Determination of the pressure that yields a prescribed Fermi velocity in NbVC2 (P-6m2)

The aim is a Fermi velocity of 2.895 ×10⁵ m/s for NbVC2 (P-6m2), with a tolerance of 0.005 ×10⁵ m/s. The required pressure is located by a series of WC calculations in FLEUR. The calculations were carried out on structures that had already been relaxed with PBE. The settings considered here are restricted to 0, 5, 10 and 15 GPa.

The first run, at 0 GPa, yields 2.824 ×10⁵ m/s. The first calculation used the setting at one end of the range and gave a value below the target. The search was accordingly restricted to the remaining side, where 10 GPa yielded 2.897 ×10⁵ m/s. This lies within the tolerance, and the search was concluded after two runs. Interpolated between the calculated points, exactly 2.895 ×10⁵ m/s would be obtained at approximately 9.73 GPa.